The aim here is to find the biaxial strain in the (001) plane at which the density of states near the Fermi level of Si7C (P-43m) comes to 0.17 states/eV per atom, within 0.01 states/eV per atom. Each step is an LDA calculation run in GPAW. Calculations are available only at -4.5, -3, -1.5 and 0 %, so the answer has to be one of these settings.

Starting at 0 %, we find 0.06 states/eV per atom. The first run used a setting at the end of the available range, and its result was too low. Only settings on one side therefore remain, and the next to try is −1.5 %, which gives 0.07 states/eV per atom. That was in the right direction but fell short, so the next run is at −4.5 %, further along, which gives 0.17 states/eV per atom. That is close enough to 0.17 states/eV per atom, and the search stops after three runs.